We look for the share of S replaced by Se at which VWS4 (single layer) has a mean nearest-neighbour distance of 2.4031 Å, within 0.0070 Å, using PET-OMat-S in UPET 0.3.1. Runs are possible only at the following settings: 0, 25, 50, 75 and 100 %.

We start at 0 % and obtain 2.3767 Å.

Starting from an extreme setting gave a value that is too low. That leaves settings on one side only, and the next run, with 50 %, gives 2.4177 Å.

A straight line through the two latest results hits the target at about 32 %. The closest setting is 25 %, with a result of 2.4003 Å.

That is close enough to the target of 2.4031 Å, and the search stops.